Of 12 crystals that contain selenium, which reaches a band gap of 0.436 eV (tolerance 0.050 eV)? Each candidate is calculated in turn with SCAN+rVV10 in VASP 6.6.1. Earlier calculations give the following formation energy for the candidates.

```json
[
  {"candidate": "Pb2SeS", "structure": "R-3m", "formation energy (eV/atom)": -0.5896},
  {"candidate": "ScSiSe3", "structure": "P-31m", "formation energy (eV/atom)": -1.1856},
  {"candidate": "CdSnPb2Se4", "structure": "R3m", "formation energy (eV/atom)": -0.5120},
  {"candidate": "CdSe", "structure": "wurtzite", "formation energy (eV/atom)": -0.6665},
  {"candidate": "YInSeS", "structure": "R3m", "formation energy (eV/atom)": -1.5608},
  {"candidate": "MgCd2SeS2", "structure": "Imm2", "formation energy (eV/atom)": -1.0227},
  {"candidate": "LiNbSe3", "structure": "R3c", "formation energy (eV/atom)": -0.8760},
  {"candidate": "ScInSeS", "structure": "R3m", "formation energy (eV/atom)": -1.4263},
  {"candidate": "Al3CuP2Se2", "structure": "P-4m2", "formation energy (eV/atom)": -0.7207},
  {"candidate": "MgGaInSe4", "structure": "R3m", "formation energy (eV/atom)": -0.7599},
  {"candidate": "Zn3HgSe4", "structure": "P-4m2", "formation energy (eV/atom)": -0.6030},
  {"candidate": "InAu2BSe4", "structure": "I-4", "formation energy (eV/atom)": -0.1272}
]
```

For crystals that contain selenium, formation energy and band gap have mostly moved in opposite directions in earlier results: a higher formation energy, a smaller band gap. Candidates are picked accordingly.

For YInSeS, calculated first, the result is 1.283 eV.

Since the value is above the target, LiNbSe3 follows, with its higher formation energy of -0.8760 eV/atom. It gives 0.842 eV.

From a linear estimate the target lies at a formation energy of about -0.2455 eV/atom. InAu2BSe4, with -0.1272 eV/atom, comes nearest of those left and gives 0.000 eV.

A straight line through the last two results puts the target at a formation energy of about -0.5149 eV/atom. Nearest among those left: CdSnPb2Se4 (-0.5120 eV/atom), giving 0.469 eV.

This crystal is the one sought. Search complete.